Among 15 crystals of space group Pm that contain iridium, we look for one with a density of 11.15 g/cm³, within 0.20 g/cm³. The density is calculated with PET-OMat-S in UPET for one candidate after another. For every candidate the mean atomic mass is known beforehand, and we list it below.

| candidate | mean atomic mass (u) |
|---|---|
| Pt3IrGe4 | 133.50 |
| Co2Ni4PtIrSi8 | 60.29 |
| Ni2PtIrSi2Ge2 | 88.26 |
| ZrTa2IrSi4 | 94.71 |
| Co3IrSi4 | 60.17 |
| Ni2Pd2Ir4Si5Ge3 | 91.09 |
| Co4CuIrWMo | 96.41 |
| Ni5Ir3Si6Ge2 | 73.99 |
| ZrNi2IrSi4 | 64.15 |
| NbVIr2O8 | 54.69 |
| Ti3IrSi4 | 56.02 |
| PtIrSiGe | 122.00 |
| Mn4RhIr3Si4 | 84.31 |
| CoPt2IrSi4 | 94.21 |
| Al4NiPtIr2 | 93.27 |

Among crystals of space group Pm that contain iridium, a higher mean atomic mass has mostly gone together with a higher density in earlier results, and this guides our choice.

1. We begin with Ni2Pd2Ir4Si5Ge3, for which the calculation gives 10.32 g/cm³.
2. The result is below the target. We therefore try Co4CuIrWMo, with a higher mean atomic mass of 96.41 u, and obtain 12.93 g/cm³.
3. A linear estimate from the last two results points to a mean atomic mass of about 92.78 u. Of those left, Al4NiPtIr2 is nearest at 93.27 u. It gives 11.11 g/cm³.

This is the crystal we were looking for, and the search ends here after three runs.